Here the volume per atom of Si3Ge3N8 (Pm) should come out at 11.57 Å³, within 0.01 Å³. The unknown is the strain along [001] under uniaxial stress. We search for it with PBE runs in VASP. Bear in mind that the runs are limited to -1, 0, +1 and +2 %.

To begin, we take 0 %. This yields 11.62 Å³.

So far the value is too high. Since stretching a crystal usually gives it more volume, the search moves to -1 %. The result is 11.57 Å³. This meets the target of 11.57 Å³. We stop here.